### Target volume per atom among crystals of three elements

Target: a volume per atom of 29.977 Å³ within 0.700 Å³, among 14 crystals of three elements. Each candidate is calculated in turn with GFN1-xTB in tblite 0.8.0.

Known mean atomic mass of the candidates:

```
candidate           mean atomic mass (u)
Ti5C2N3 (C2/m)                      30.5
Ti4C3N (Pm-3m)                      30.2
W2MoS9 (Cmmm)                       62.7
Ge3Sn4Pb (Pm)                      112.5
Al3AsP2 (C222_1)                    36.3
Al4AsP3 (Pmm2)                      34.5
Cu3BrCl2 (Immm)                     56.9
Ti4MoN3 (P6_3/mmc)                  41.2
ZrWS4 (Pc)                          67.2
Si4GeSn5 (R3m)                      77.9
CdPb5Se6 (C2/m)                    135.2
VW3S8 (Imm2)                        71.6
SiGe6Sn (R3m)                       72.8
IrRu3O8 (C2/m)                      52.0
```

The choice is guided by earlier results for crystals of three elements: where the mean atomic mass is higher, the volume per atom is mostly larger as well.

First candidate: Si4GeSn5, giving 27.428 Å³. The result is too low, so Ge3Sn4Pb follows, with a higher mean atomic mass of 112.5 u. It yields 30.409 Å³. This crystal meets the target 29.977 Å³ within the tolerance and ends the search after two runs.